## Which strain along [001] under uniaxial stress gives Sc2GaIn3N6 (P4mm) the wanted mean nearest-neighbour distance

The target is a mean nearest-neighbour distance of 2.225 Å for Sc2GaIn3N6 (P4mm), within 0.001 Å, and the setting to find is the strain along [001] under uniaxial stress. The runs used PBE in VASP. The available settings for runs are -2.4, -1.2, 0, +1.2 and +2.4 %, and no others.

Run one, at 0 %: 2.214 Å. The value so far is too low. Since stretching a crystal usually moves its atoms apart, the next run was +1.2 %, which gave 2.221 Å.

A straight line through the last two runs reaches the target at about +1.9 %. The nearest available setting is +2.4 %, which gives 2.224 Å. That is close enough to 2.225 Å, so no further runs are needed.